Solution sheet: biaxial strain in the (0001) plane and the volume per atom of KScO2 (R-3m)

The target is a volume per atom of 13.96 Å³ for KScO2 (R-3m), within 0.04 Å³. The setting to vary is the biaxial strain in the (0001) plane. Each run uses MACE-MPA-0 in MACE. The choice of setting is limited to -1.6, -0.8, 0, +0.8 and +1.6 %.

Start at 0 %. The result is 14.15 Å³.
The result is too high. Recall that stretching a crystal usually gives it more volume. We therefore try -0.8 % and get 13.97 Å³.
That is close enough. The search took two runs.